### Screening sulfur-doped crystals for a target change in volume per atom

Worked exercise: from a list of 14 sulfur-doped crystals, identify one with a change in volume per atom of -0.8 %, give or take 0.2 %. The calculations use r2SCAN+rVV10 in the unnamed plane-wave code and are done one by one.

From earlier calculations, the distance to the site's neighbours of each candidate is already known, as listed below.

\begin{tabular}{lrrr}
\hline
candidate & crystal structure & defect & mean distance to neighbours (Å) \\
\hline
Si2Ge3SnN8 & Pm & S-doped, cell of 28 atoms & 2.28 \\
W2N3 & P6\_3/mmc & S-doped, cell of 40 atoms & 2.40 \\
BaCd2P2 & P-3m1 & S-doped, cell of 30 atoms & 2.80 \\
Sr3MoO6 & P2\_1/c & S-doped, cell of 40 atoms & 2.53 \\
PbI2 & P3m1 & S-doped, cell of 36 atoms & 2.78 \\
Ba2ZrO4 & I4/mmm & S-doped, cell of 35 atoms & 2.46 \\
GeBi2Te4 & R-3m & S-doped, cell of 28 atoms & 2.76 \\
WMoTe2Se2 & P3m1 & S-doped, cell of 36 atoms & 2.42 \\
Ga2AsP & R3m & S-doped, cell of 32 atoms & 2.45 \\
Ga7Sb3As4 & R3 & S-doped, cell of 28 atoms & 2.48 \\
BaTiO3 & Amm2 & S-doped, cell of 40 atoms & 2.32 \\
InSe & R3m & S-doped, cell of 28 atoms & 2.54 \\
NbW3Se8 & P-6m2 & S-doped, cell of 36 atoms & 2.42 \\
CdCuAgSnSe4 & I-4 & S-doped, cell of 40 atoms & 2.45 \\
\hline
\end{tabular}

We are guided by earlier results for sulfur-doped crystals: within this group, a larger distance to the site's neighbours mostly goes with a smaller change in volume per atom.

For the first candidate, S-doped GeBi2Te4, we obtain a change in volume per atom of -1.4 %.

Too low, so a smaller distance to the site's neighbours is wanted. We take S-doped InSe (2.54 Å), which yields -0.7 %.

That matches the target of -0.8 %, so this crystal is the one sought.